# Screening sheets that contain molybdenum for a target ionisation energy

Among 9 sheets that contain molybdenum, we look for an ionisation energy of 5.2 eV, to within 0.1 eV, running PBE+D3(BJ) in VASP 6.6.1 for one candidate after another.

Each candidate's mean nearest-neighbour distance, known from earlier calculations, is shown in the table.

```
candidate,form,mean nearest-neighbour distance (Å)
WMo2Se4S2,single layer,2.472
MoS2,"parallel, S over S",2.401
WMoSe4,2 layers,2.533
Mo2TeS3,2 layers,2.451
W2MoSe2S4,single layer,2.433
W2MoS6,single layer,2.406
NbReMo2S8,single layer,2.401
Ta2Mo2O11,2 layers,1.814
MoSe2,"turned 180°, Se over Se",2.530
```

Earlier results for sheets that contain molybdenum show that those with a larger mean nearest-neighbour distance mostly have a lower ionisation energy. This guides the choice.

1. A first calculation, for WMo2Se4S2, returns 5.4 eV.
2. Too high. Turning to a larger mean nearest-neighbour distance, the next candidate is MoSe2 (2.530 Å), which gives 5.3 eV.

This crystal is the one sought, matching 5.2 eV. The search ends after two runs.